# Searching crystals of space group P6_3/mmc for a target minimum direct gap

Among 13 crystals of space group P6_3/mmc, we look for one with a minimum direct gap of 1.90 eV, within 0.10 eV. Each candidate is calculated in turn with LDA in VASP 6.6.1.

Previous calculations supply the following values of formation energy:

```
candidate  formation energy (eV/atom)
LiGaO2                         -2.128
LiAlO2                         -2.890
WSe2                           -0.604
RbLiO                          -1.569
LiInO2                         -1.934
ScN                            -2.165
Li3Sb                          -0.685
MgTe                           -0.779
NaTaO2                         -2.605
MgO                            -3.053
ScInS3                         -1.220
AlInS3                         -0.866
InSe                           -0.474
```

Earlier results for crystals of space group P6_3/mmc show that those with a higher formation energy mostly have a smaller minimum direct gap. This guides the choice among the candidates. The first candidate is InSe, with a minimum direct gap of 0.29 eV. This is too low, so a crystal with a lower formation energy is next: LiInO2, with -1.934 eV/atom. It gives 1.97 eV. With a value this close to the target of 1.90 eV, this crystal is the answer, found after two runs.